Which of these 12 crystals that contain cerium has a volume per atom of 19.8 Å³, within 0.3 Å³? To answer that, the candidates were calculated one at a time with PBE in VASP 6.6.1. The table below gives the mean atomic mass of each candidate, which was known in advance.

```
candidate,structure,mean atomic mass (u)
CeCo2SiGe,I4mm,72
CeRuPO,P4/nmm,72
CeIn2PbO6,R32,67
Li2CeAs2,P-3m1,61
CeZnCu,Imm2,90
CeN,rock salt,77
CeAsP,P4/nmm,82
Ce3ZrO8,Pm-3m,53
Ce3SnO8,P4/mmm,56
LaCeTa2Se2,P4mm,133
CeB2C2,P4/mbm,37
CeGa6Pd,P4/mmm,83
```

A helpful pattern from earlier work on crystals that contain cerium is that those with a higher mean atomic mass mostly have a larger volume per atom. We can use that to decide which candidate to try.

The first candidate is Ce3ZrO8, and its volume per atom comes out at 13.0 Å³. The value is too low. Going to a higher mean atomic mass leads to CeZnCu at 90 u, which gives 19.7 Å³. That is close enough to 19.8 Å³, so the search stops with this crystal.